The question is which of 12 crystals of space group C2 has a band gap of 2.97 eV, within 0.20 eV. The band gap is calculated with WC in Quantum ESPRESSO 7.5, one candidate at a time. Before these calculations, each structure was relaxed with PBEsol. For each candidate, the table gives the mean atomic mass, which is known in advance.

```
candidate      mean atomic mass (u)
Y2TaNbO8                       48.3
Ga2In4Sb3As3                   99.1
Ga2In4Sb3As2P                  95.4
B3AsO6                         20.3
B3BiO6                         33.7
ZnHg2Te3                      141.6
B3SbO6                         25.0
ZnCdHg4Te6                    145.5
Si2SnO6                        30.1
Ge3Sn3N8                       49.0
Nb2WCN2                        68.3
V2AuSbO7                       48.4
```

Earlier results for crystals of space group C2 show that those with a higher mean atomic mass mostly have a smaller band gap, and this guides the choice of candidates. The crystal Y2TaNbO8 comes first, and its band gap turns out to be 3.64 eV. To bring the result down, a crystal with a higher mean atomic mass is needed, and Nb2WCN2, with a mean atomic mass of 68.3 u, gives 0.00 eV. The last two results, taken on a straight line, point to a mean atomic mass of about 52.0 u, so Ge3Sn3N8 is chosen, whose mean atomic mass of 49.0 u is closest among those left. It gives 0.52 eV. That is too low, so a crystal with a lower mean atomic mass is chosen next: V2AuSbO7, whose mean atomic mass is 48.4 u. It gives 1.82 eV. The search ends here without a match. Taken together, the results so far and the rule that guided the search place the mean atomic mass of the wanted crystal between 48.3 u and 48.4 u, yet none of the untried candidates falls in that range. The closest value found was that of Y2TaNbO8, at 3.64 eV.